### Finding the pressure that gives Mg2AsTe2 (P6_3/mmc) a chosen lattice parameter a

Suppose we want the lattice parameter a of Mg2AsTe2 (P6_3/mmc) to be 3.80 Å, within 0.01 Å. At which pressure does this happen? We find out through calculations with PBEsol, run in VASP. Only 0, 1.5, 3 and 6 GPa are available as settings for the runs, and any answer must be chosen from among them.

At 3 GPa, the starting point of the search, the result is 3.87 Å. With a value that is too high, we can use what physics tells us to pick the next setting. In this case pressure usually shortens the lattice parameters, which points toward 6 GPa, and that setting gives 3.80 Å. That result is close enough to the target, 3.80 Å, and the search ends after two runs.